## Search over pressure for a target lattice parameter a of Rh (fcc)

Task: find the pressure at which Rh (fcc) has a lattice parameter a of 3.7806 Å (tolerance 0.0030 Å). Calculations are run with PET-OMat-S in UPET 0.3.1. Runs are possible only at the following settings: 0, 4, 8 and 12 GPa.

The first run is made at 8 GPa. Result: 3.7908 Å. Result so far: too high. It is known that pressure usually shortens the lattice parameters. Accordingly, 12 GPa was run next and gave 3.7739 Å. The search ends without a match. 8 GPa and 12 GPa are adjacent settings whose results bracket the target of 3.7806 Å, yet both fall outside the tolerance. 12 GPa comes closest, at 3.7739 Å. Linear interpolation between them gives about 10.4 GPa for the target.